This search looks for a crystal with a mean nearest-neighbour distance of 2.478 Å, within 0.030 Å, among 12 crystals of space group P-4m2. The mean nearest-neighbour distance is calculated with rVV10 in VASP, one candidate at a time. For all candidates, the mean atomic mass is known in advance. It is listed in the following table.

| candidate | mean atomic mass (u) |
|---|---|
| Pb2SeO | 127.34 |
| CdCoSe2 | 82.32 |
| Zn2SeS | 60.45 |
| ZnGaN2 | 40.78 |
| GaAlAs2 | 61.64 |
| W7Mo | 172.85 |
| ZrHfN2F2 | 55.95 |
| ZnCoTe2 | 94.88 |
| Pb2TeO | 139.50 |
| ZnCoS2 | 47.11 |
| HfTiN2F2 | 48.73 |
| SiGe2Sn | 73.01 |

Among crystals of space group P-4m2, a higher mean atomic mass mostly goes with a larger mean nearest-neighbour distance. The search uses this to choose the next candidate.

The first candidate is Pb2TeO. Its mean nearest-neighbour distance comes out as 2.959 Å.

Since the value is too high, the next crystal needs a lower mean atomic mass. SiGe2Sn has a mean atomic mass of 73.01 u. Its calculated value is 2.531 Å.

From the two latest results, a linear estimate puts the target at a mean atomic mass of 64.78 u. The next candidate is GaAlAs2, whose mean atomic mass is 61.64 u. The calculation gives 2.498 Å.

The calculation for GaAlAs2 yields 2.498 Å, which satisfies the target. No further candidates are needed. The search used three runs.